Searching crystals that contain ruthenium for a target net spin moment per atom

I searched 15 crystals that contain ruthenium for a net spin moment per atom of 0.906 μB, allowing 0.030 μB either way, calculating one candidate at a time with WC in SIESTA. The geometries were relaxed with PBEsol in a separate step before I ran these calculations.

From earlier calculations I already have the density of states near the Fermi level of every candidate. They are listed here:

| candidate | structure | DOS within 0.2 eV of the Fermi level (states/eV per atom) |
|---|---|---|
| Sr2RuSnO6 | I4/m | 0.48 |
| ScFe2RuO6 | R3 | 0.38 |
| Mn3Ru3AsP2 | P-6 | 0.55 |
| Co2NiRu | P4/mmm | 1.38 |
| ZrRuPb2O6 | I4mm | 0.32 |
| TaRuSn2O6 | Fm-3m | 0.41 |
| SrRu2PbO6 | I-42m | 0.57 |
| CaRuO3 | I4/mcm | 0.73 |
| SrCaRu2O6 | Imm2 | 0.52 |
| SrRuO3 | I4/mcm | 0.53 |
| Co3Pd2RuSi3 | Amm2 | 0.87 |
| NiCu2Ru | P4/mmm | 1.36 |
| Ru6GeSn | R-3m | 1.07 |
| La2AlRuO6 | Fm-3m | 0.39 |
| Co2Ni2Pt3Ru | P4mm | 1.22 |

The choice of candidates follows earlier results for crystals that contain ruthenium: there, those whose density of states near the Fermi level is higher mostly have a net spin moment per atom that is larger as well.

First I calculated CaRuO3 and got 0.075 μB.

To bring the value up, I turned to a crystal with a higher density of states near the Fermi level. That was Co2NiRu, at 1.38 states/eV per atom, which gave 0.898 μB.

That matches the target of 0.906 μB within the tolerance, which makes this crystal the one sought. The search took two runs.